We searched for the pressure at which In2TeS (R-3m) had a Fermi velocity of 7.02 ×10⁵ m/s, allowing a deviation of 0.01 ×10⁵ m/s. All runs used PBE in GPAW. We restricted ourselves to 0, 0.5, 1 and 1.5 GPa, because no calculations could be carried out at any other setting.

We began with a run at 0 GPa, which gave 6.86 ×10⁵ m/s. We had started at one end of the range, and the result there was already too low. Because no setting lay further out on that side, the search could only continue in the other direction. The next run used 0.5 GPa and returned 6.94 ×10⁵ m/s. The last two runs defined a straight line, which met the target at about 1.00 GPa. We chose 1 GPa as the nearest setting, and it gave 7.02 ×10⁵ m/s. This met the target of 7.02 ×10⁵ m/s within the tolerance, so we stopped.